The aim is to identify which of 11 crystals of space group Cmm2 has a density of 15.2 g/cm³, to within 0.4 g/cm³. The density is calculated with r2SCAN in VASP 6.6.1, one candidate at a time. Each candidate is listed below together with its mean atomic mass, which is already known.

| candidate | mean atomic mass (u) |
|---|---|
| WMo | 139.9 |
| Zr3Ge2PbC2 | 81.3 |
| Sc3Al3Ga2P8 | 37.7 |
| Ir2RuWO8 | 66.4 |
| TiTaW2 | 149.1 |
| VCu3Se2S2 | 58.0 |
| TaVRu2O8 | 46.8 |
| TaVIr2O8 | 62.0 |
| HfSiGeSnO8 | 43.8 |
| Nb5W3 | 127.0 |
| Mo3Ge2PbC2 | 83.0 |

The choice of candidates draws on earlier results for crystals of space group Cmm2, which indicate that a higher mean atomic mass mostly goes together with a higher density.

As the first candidate, TaVRu2O8 is calculated, yielding a density of 7.4 g/cm³. To raise the result, a candidate with a higher mean atomic mass is selected, namely Nb5W3 (127.0 u). It yields 12.3 g/cm³. The result is below the target, which points to a crystal with a higher mean atomic mass. For TiTaW2, with a mean atomic mass of 149.1 u, the value obtained is 14.9 g/cm³. The result matches the target of 15.2 g/cm³ within the tolerance, so this crystal is identified as the one sought.